# Matching a required band gap within crystals that contain germanium

This memo records a search among 8 crystals that contain germanium for a band gap of 1.50 eV within 0.08 eV, calculating one candidate at a time with PBEsol0 in PySCF. Structures: relaxed in advance with r2SCAN, not with the method used for these values.

Known mean atomic mass for all candidates:

<table>
<tr><th>candidate</th><th>mean atomic mass (u)</th></tr>
<tr><td>SiGeO4 (Cmmm)</td><td>27.45</td></tr>
<tr><td>SiGe (P-6m2)</td><td>50.36</td></tr>
<tr><td>GeTe (R3m)</td><td>100.11</td></tr>
<tr><td>SiGe3 (P3m1)</td><td>61.49</td></tr>
<tr><td>Si7Ge (P-43m)</td><td>33.65</td></tr>
<tr><td>CdCu2GeSe4 (I-42m)</td><td>78.50</td></tr>
<tr><td>GeSnO4 (Cmmm)</td><td>42.56</td></tr>
<tr><td>SiGe (zinc blende)</td><td>50.36</td></tr>
</table>

Within crystals that contain germanium, earlier results link a higher mean atomic mass to a smaller band gap in most cases. The selection relies on this. Starting with GeSnO4, the calculated band gap is 3.26 eV. The result is above the target, so the next candidate has a higher mean atomic mass: SiGe3, at 61.49 u. It gives 1.20 eV. The last value is too low. Moving to a lower mean atomic mass, the next candidate is SiGe (P-6m2), with 50.36 u. It gives 1.47 eV. This crystal meets the target of 1.50 eV within tolerance. The search ends after three runs.